Worked exercise: from a list of 11 films that contain strontium, identify one with a band gap of 2.964 eV, give or take 0.100 eV. The calculations use r2SCAN+D3(BJ) in the unnamed code and are done one by one.

We begin with the mean nearest-neighbour distance of each candidate, known from previous calculations and set out below.

```
candidate        crystal structure    film  mean nearest-neighbour distance (Å)
SrCaO4(100)                   I422  12.1 Å                                 1.82
RbSrCO3F(11-20)              P-6m2  13.2 Å                                 1.84
SrCaSbI(110)                P4/mmm  13.2 Å                                 3.18
SrO2(100)                     Cmcm   7.7 Å                                 1.82
Sr5TeSe4(001)                 I4/m  12.6 Å                                 3.10
Sr2HfSnO6(100)                I4/m   5.6 Å                                 2.08
Sr2SnO4(110)                  Cmce   5.2 Å                                 2.12
Sr2Cu3O5(100)                 Cmmm   5.8 Å                                 2.00
SrAgBiSe3(010)              P2_1/m   4.2 Å                                 2.69
Sr2N(11-20)                   R-3m   3.8 Å                                 2.35
SrSi2(001)                  P4_132   6.6 Å                                 2.62
```

For films that contain strontium, earlier results indicate that the band gap is mostly smaller where the mean nearest-neighbour distance is larger. We let this steer the search.

Take SrAgBiSe3(010) first. Its calculated band gap is 1.901 eV.

The result is below the target. The next candidate should have a smaller mean nearest-neighbour distance, and Sr2N(11-20), at 2.35 Å, gives 0.000 eV.

Against expectation, Sr2N(11-20) moves us away from the target, so the mean nearest-neighbour distance alone cannot guide the choice. We go on. To bring the value up, we move to SrCaO4(100), whose mean nearest-neighbour distance of 1.82 Å is smaller. Its result is 2.929 eV.

So this is the crystal we were seeking, and no further candidates need be examined.